A maximum zone-centre phonon frequency without LO shift of 239 cm⁻¹, within 20 cm⁻¹, is the target of this search among 11 crystals of two elements. For each candidate, the maximum zone-centre phonon frequency without LO shift is obtained from a separate AM05 calculation in Quantum ESPRESSO. Earlier calculations provide the volume per atom for each candidate. These values are collected below.

| candidate | volume per atom (Å³) |
|---|---|
| PdO (P4_2/mmc) | 12.5 |
| Mg3In (Cu3Au type) | 22.3 |
| PtO (P4_2/mmc) | 12.7 |
| InRh (CsCl type) | 16.2 |
| LaSc2 (cubic Laves) | 29.3 |
| CsCl (CsCl type) | 35.8 |
| MgTl (CsCl type) | 23.8 |
| NbAs (I4_1md) | 17.1 |
| HfN (rock salt) | 11.4 |
| GaN (rock salt) | 9.4 |
| CsI (CsCl type) | 49.2 |

The choice of candidates is guided by earlier results for crystals of two elements, in which a larger volume per atom mostly goes with a lower maximum zone-centre phonon frequency without LO shift. The search starts with NbAs, which gives 270 cm⁻¹. This result is above the target, so a crystal with a larger volume per atom is taken next: MgTl, whose volume per atom is 23.8 Å³. It gives 153 cm⁻¹. The last result falls short of the target. A candidate with a smaller volume per atom is therefore calculated: Mg3In (22.3 Å³), which yields 246 cm⁻¹. This is within the tolerance around the target of 239 cm⁻¹, so this crystal is the one sought. The search is ended after three runs.